Among 15 crystals of space group Cmmm, the aim was to find one with a longitudinal speed of sound of 6.82 km/s, within 0.20 km/s. Each candidate was calculated separately with PET-OMat-S in UPET 0.3.1.

Before the search, the mean nearest-neighbour distance of each candidate was collected from earlier calculations:

| candidate | mean nearest-neighbour distance (Å) |
|---|---|
| Hf4TiCrN6 | 2.17 |
| ZrHf2VN4 | 2.22 |
| Zr3HfN4 | 2.27 |
| NbWMo2 | 2.74 |
| MnFe7 | 2.44 |
| TaNb | 2.86 |
| TaW5 | 2.75 |
| ZrTi2NbB8 | 1.98 |
| Co3RuSi8 | 2.34 |
| In3Ni2Au | 2.69 |
| RuSiS4 | 2.31 |
| ZrTiNb2B8 | 2.00 |
| W2TeS6O3 | 2.17 |
| Ag2Ir3Ru5 | 2.68 |
| Al3Ni2Ru | 2.51 |

Among crystals of space group Cmmm, a larger mean nearest-neighbour distance had mostly come with a lower longitudinal speed of sound in earlier results, so this trend was followed when picking candidates.

1. The search began with RuSiS4. Its longitudinal speed of sound came out as 6.45 km/s.
2. To bring the value up, a candidate with a smaller mean nearest-neighbour distance was needed. The choice was Zr3HfN4, at 2.27 Å, and its result was 6.87 km/s.

This matched the target of 6.82 km/s, and the search was stopped.